A search over the biaxial strain in the (0001) plane for a wanted in-plane stress of Ta2C (CdI2 type)

At which biaxial strain in the (0001) plane does the in-plane stress of Ta2C (CdI2 type) reach 6.451 GPa, within 0.700 GPa? This is answered by calculations with SevenNet-0 in SevenNet. The possible settings for a run are limited to -2, -1, +1 and +2 %, so the answer has to be found among these values.

Run 1 is made at +1 %. It gives 3.237 GPa. Because more stretching needs more tensile stress, a result that is too low tells us which side to search next. The protocol takes +2 % and obtains 6.330 GPa. This value satisfies the tolerance, so the protocol stops at this point.